For NaIO4 (I4_1/a), the biaxial strain in the (001) plane is to be found at which the mean nearest-neighbour distance equals 1.919 Å to within 0.001 Å. The question is answered by calculations with PBEsol, using VASP. No settings other than -1, -0.5, 0, +0.5 and +1 % were considered in the calculations.

At −0.5 %, the first run yields 1.911 Å.

The next run used +0.5 %, which gave 1.917 Å. This setting was chosen on the side indicated by physics, since stretching a crystal usually moves its atoms apart and the preceding value was too low.

By a linear estimate from the last two runs, the target lies at about +0.83 %. The run is made at the nearest available setting, +1 %, and gives 1.919 Å.

The target 1.919 Å is thereby reached within the tolerance, and no further runs were made.